This search looks for the share of Se replaced by Te that brings the volume per atom of MgSe (rock salt) to 25.927 Å³ (tolerance 0.300 Å³). Calculations use PBEsol in VASP 6.6.1. The available settings are limited to 0, 25, 50, 75 and 100 %, and the answer must be sought among these.

At 50 % the first run comes out at 23.120 Å³. Below target. A second run at 100 % should show the direction. It gives 25.746 Å³. This falls within the tolerance of the target, and the search ends after two runs.